The goal here is to find, among 10 crystals that contain magnesium, one with a Young's modulus of 61.94 GPa, within 7.00 GPa. Candidates were calculated one after another with PBE in the unnamed code. For reference, here is the mean nearest-neighbour distance of every candidate, taken from previous calculations.

```
candidate	structure	mean nearest-neighbour distance (Å)
Mg3ZnHg2S6	P3m1	2.4644
Mg3Zn3TeSe3S2	P31m	2.4633
Mg2Zn3CdO6	P31m	2.0039
MgGa2O4	Imma	1.9337
Mg4Si3SnN8	R3m	1.8352
MgGeO3	R-3	1.9206
Li2MgSb	P4/mmm	3.0177
MgZnCd2S2O2	Amm2	2.1448
La4MgZn3	Im-3m	3.3001
Y3Mg4Sc	Im-3m	3.2528
```

Among crystals that contain magnesium, a larger mean nearest-neighbour distance has mostly gone with a lower Young's modulus in earlier results, and the search uses this.

First in line is Li2MgSb. Its Young's modulus is 69.72 GPa.

Above the target, so the search turns to a larger mean nearest-neighbour distance. For Y3Mg4Sc, with a mean nearest-neighbour distance of 3.2528 Å, the result is 55.96 GPa.

The search is finished: this is the crystal that was sought, found after two runs.